At which share of Ni replaced by Cu does the transverse speed of sound of Co3Ni5 (P2/m) reach 3.14 km/s, within 0.04 km/s? To answer this, we ran SevenNet-l3i5 calculations in SevenNet. The available runs cover 0, 20, 60, 80 and 100 %, and nothing in between or beyond.

At 60 %, the first result is 2.84 km/s. This is too low. A single run can't tell us which way to move, so the next run is at 100 %, giving 2.56 km/s.

A linear estimate from the last two runs points to about 17 %. We use 20 %, the closest setting available, and get 3.14 km/s. That counts as a match for the target, and the search ends here after three runs.